At which biaxial strain in the (100) plane does the minimum direct gap of Al2GaIn2P5 (Cm) come to 2.567 eV, within 0.020 eV? Calculations with GLLB-SC in GPAW are used to answer this. The calculations use geometries relaxed earlier with PBEsol. No runs can be made at settings other than 0, +0.75, +1.5 and +2.25 %.

Starting at 0 %, the result is 2.918 eV. The first run used the setting at one end of the range. Its value was too high. Only settings on one side are left, so +0.75 % is next. It gives 2.876 eV. Continuing in the same direction, the next run is at +1.5 % and yields 2.767 eV. A linear estimate based on the last two runs gives roughly +2.88 %. The next run uses +2.25 %, nearest to that, and yields 2.575 eV. With this result the target of 2.567 eV is met within the tolerance, after four runs in total.